### Search over pressure for a wanted lattice parameter a of LiCu2Si (Heusler)

The question was at which pressure the lattice parameter a of LiCu2Si (Heusler) reaches 5.49 Å, within 0.01 Å. It was answered by calculations with LDA in Quantum ESPRESSO 7.5. Runs can only be carried out at the following settings: 0, 5, 10, 15 and 20 GPa.

A first run was made at 0 GPa and gave 5.60 Å.

The run so far gave a value that is too high, and pressure usually shortens the lattice parameters. This points towards 10 GPa, which was run next and gave 5.49 Å.

This lies within the tolerance, and the search was stopped after two runs.